Tuning the minimum direct gap of LaHfNO2 (I2_12_12_1) through the strain along [100] under uniaxial stress

The aim of this part of the work was to locate the strain along [100] under uniaxial stress for which the minimum direct gap of LaHfNO2 (I2_12_12_1) equals 4.01 eV within a tolerance of 0.01 eV. The calculations were carried out with HSE06@PBE in GPAW 26.7.0. Prior to these calculations, the crystal structures were relaxed with r2SCAN. Since runs are possible only at -1, -0.5, 0, +0.5 and +1 %, the answer is restricted to these values.

At 0 %, the initial run gives 3.98 eV.

With the value below the target and only one run available, we probed the dependence with a calculation at −0.5 %, which gives 4.02 eV. This result, 4.02 eV at −0.5 %, lies within the tolerance of the target, so the search ends after two runs.